Which of 10 crystals that contain indium has a band gap of 1.4 eV, within 0.1 eV? I calculate the band gap with RPBE in GPAW, one candidate at a time. The crystal structures had been relaxed with PBEsol before these calculations. Below, the candidates are listed with their known mean atomic mass.

| candidate | mean atomic mass (u) |
|---|---|
| HfIn2GeO7 (Cm) | 53.89 |
| InAlSb2 (P-4m2) | 96.33 |
| Al2GaInSb2As2 (Pm) | 78.98 |
| Mn3In2Ru3C2 (P-4m2) | 72.17 |
| AlInAsP (Cc) | 61.92 |
| AlGa3In2N6 (P31m) | 45.82 |
| GaIn2As3 (P3m1) | 87.35 |
| Al2GaIn3As3P3 (Cm) | 65.49 |
| InPS4 (I-4) | 45.67 |
| In2Si2O7 (C2/m) | 36.16 |

Earlier results for crystals that contain indium show that those with a higher mean atomic mass mostly have a smaller band gap. I used this to choose among the candidates.

Al2GaIn3As3P3 comes first, and its band gap is 0.7 eV. Since the value is below the target, I choose HfIn2GeO7, whose mean atomic mass is lower at 53.89 u. Its result is 2.8 eV. The last two results, joined by a straight line, suggest a mean atomic mass of about 61.62 u. I take AlInAsP (61.92 u) as the nearest candidate left and get 1.4 eV. This crystal meets the target of 1.4 eV, which ends the search.